Which strain along [100] under uniaxial stress gives W4Te7Se (Pm) a band gap of 0.626 eV, allowing 0.008 eV? The answer comes from calculations with LDA, run in SIESTA 5.4.2. The geometries are those obtained by relaxing each crystal with r2SCAN+rVV10. Runs can only be done at 0, +0.8, +1.6 and +2.4 %. Nothing in between is available.

The search begins at 0 %, with a result of 0.778 eV.

With the first run at an extreme setting giving too high a value, there was only one way to go, and +1.6 % was run next, giving 0.679 eV.

From a linear estimate through the last two points, the target lies near +2.46 %. The closest available setting, +2.4 %, yields 0.624 eV.

The target of 0.626 eV is met within the tolerance, and the search finishes after three runs.

The following table summarizes every run so far, in chronological order.

```json
[
  {"strain (%)": 0, "band gap (eV)": 0.778},
  {"strain (%)": 1.6, "band gap (eV)": 0.679},
  {"strain (%)": 2.4, "band gap (eV)": 0.624}
]
```